For Sc2AlInN4 (P2/m), the mean nearest-neighbour distance should reach 2.189 Å, give or take 0.001 Å. The setting varied is the strain along [001] under uniaxial stress, and each run uses MACE-MPA-0 in MACE. Runs are available only at the following settings: 0, +0.75, +1.5 and +2.25 %.

Starting at +2.25 %, the calculation gives 2.197 Å. At this point the value is too high. We know that stretching a crystal usually moves its atoms apart. Following that, the next choice is +1.5 %, and the result is 2.196 Å. Going the same way a bit further, the run at +0.75 % gives 2.194 Å. The direction was right, but the step was too small. At 0 %, further along, the result is 2.189 Å. That is within the tolerance, so the search ends here.